Which of 10 crystals of space group P-3m1 that contain sulfur has a minimum direct gap of 1.42 eV, within 0.04 eV? The minimum direct gap is calculated for one candidate at a time. The calculations use PBE in GPAW. The geometries were not relaxed in this step. They had been relaxed with PBE+D3(BJ) before.

The mean atomic mass is already available for all candidates. The table gives it.

| candidate | mean atomic mass (u) |
|---|---|
| PtSnS4 | 73.7 |
| GaInS2 | 62.2 |
| WTeS | 114.5 |
| W2Se3S | 106.1 |
| Ga2SeS | 62.6 |
| Mo2Se3S | 76.8 |
| HfTiS4 | 59.1 |
| ZrSnS4 | 56.4 |
| GaInSeS | 73.9 |
| TiSnS4 | 49.1 |

Among crystals of space group P-3m1 that contain sulfur, a higher mean atomic mass mostly goes with a larger minimum direct gap. Earlier results show this. We use it to pick the next candidate.

The search begins with Ga2SeS. The minimum direct gap is 1.22 eV.

This lies below the target. A higher mean atomic mass should help. PtSnS4 is taken next, with a mean atomic mass of 73.7 u. The result is 1.28 eV.

The last two results define a straight line. That line meets the target at a mean atomic mass near 99.6 u. So W2Se3S is next, at 106.1 u. It yields 1.54 eV.

Too high. The next candidate needs a lower mean atomic mass. That is Mo2Se3S, at 76.8 u. Its result is 1.42 eV.

This crystal meets the target of 1.42 eV. The search is complete.